# Density of crystals of space group P3m1 that contain silicon: search for a target value

The search looks among 10 crystals of space group P3m1 that contain silicon for one with a density of 7.68 g/cm³, within 0.30 g/cm³. Candidates are calculated one by one with PBEsol in the unnamed code. Known values of the mean atomic mass for all candidates are given below.

| candidate | mean atomic mass (u) |
|---|---|
| Si2GeSnC2 | 45.3 |
| SiGe2Sn | 73.0 |
| Si5C3 | 22.1 |
| NbWSiC | 79.2 |
| FeCo3Si2 | 48.1 |
| Si3Sn2Pb3 | 117.9 |
| Sr4AlGa3Si4H4 | 43.9 |
| HfSi5C6 | 32.6 |
| TiSi5C6 | 21.7 |
| LiCoIrSi | 71.5 |

Earlier results for crystals of space group P3m1 that contain silicon show that those with a higher mean atomic mass mostly have a higher density. This trend guided the choice of candidates. NbWSiC comes first and gives a density of 10.12 g/cm³. The result exceeds the target. Si2GeSnC2, whose mean atomic mass is lower at 45.3 u, follows and gives 4.89 g/cm³. Linear estimation places the target at a mean atomic mass near 63.4 u. Among the candidates left, LiCoIrSi lies nearest, at 71.5 u, and its result is 10.80 g/cm³. A linear estimate from the last two results gives a mean atomic mass of about 57.7 u. Of the remaining candidates, FeCo3Si2 (48.1 u) is closest. It yields 7.70 g/cm³. This crystal meets the target of 7.68 g/cm³, so the search stops here.